Question: which of 10 crystals that contain titanium reaches a formation energy of -1.4210 eV/atom, within 0.0500 eV/atom? I compute candidates one by one using PET-OMat-S in UPET. Earlier calculations supply the following mean nearest-neighbour distances for the candidates.

```
candidate    structure  mean nearest-neighbour distance (Å)
TiVN2           P4/mmm                               2.0951
TiAl3NiPt         Amm2                               2.6442
Ti3TaAl6Ni2       P2/m                               2.5818
Ti3Se4            C2/m                               2.5663
Hf2Ti3CN4         C2/m                               2.1637
Ti2PtRh         P4/mmm                               2.7257
TiTaNbC3          P3m1                               2.2091
Ti2AlCu         P4/mmm                               2.7567
Zr2HfTiN4         Pmm2                               2.2326
Ti3W3SiGe2       P-62m                               2.5849
```

For crystals that contain titanium, earlier results show mean nearest-neighbour distance and formation energy mostly rising together: a larger mean nearest-neighbour distance usually means a higher formation energy. I pick candidates accordingly.

Starting with Ti3TaAl6Ni2, I obtain -0.4329 eV/atom. That is too high, so I turn to a crystal with a smaller mean nearest-neighbour distance: TiVN2, at 2.0951 Å. It gives -1.3914 eV/atom. This crystal meets the target, which ends the search after two runs.